## Search over biaxial strain in the (001) plane for a specified minimum direct gap of Ru2Ge3 (P-4c2)

The aim is to establish, by LDA calculations in VASP, the biaxial strain in the (001) plane at which the minimum direct gap of Ru2Ge3 (P-4c2) equals 0.241 eV to within 0.010 eV. The settings that can be calculated are -0.75, 0, +0.75 and +1.5 %. Values in between cannot be run.

The initial run was made at 0 % and gave 0.332 eV. Too high, and the direction is not yet known, so a second point was taken at +0.75 %, giving 0.273 eV. A straight line through the last two runs reaches the target at about +1.16 %. The nearest available setting is +1.5 %, which gives 0.217 eV. The search ends without a match. Settings +0.75 % and +1.5 % are adjacent and bracket the target of 0.241 eV, yet both fall outside tolerance. +1.5 % comes closest with 0.217 eV, and linear interpolation places the target at roughly +1.18 %.